Target: a density of states near the Fermi level of 1.22 states/eV per atom for MnCo4Ni3 (P-4m2), within 0.01 states/eV per atom. The setting varied is share of Co replaced by Fe, and each run uses PBEsol in GPAW 26.7.0. The choice of setting is confined to 0, 6.25, 12.5 and 25 %.

Starting at 12.5 % gives 1.16 states/eV per atom.

This is too low, and one run does not show which way to move, so a second run is made at 25 %. It gives 1.22 states/eV per atom.

This is within the tolerance, so the search ends.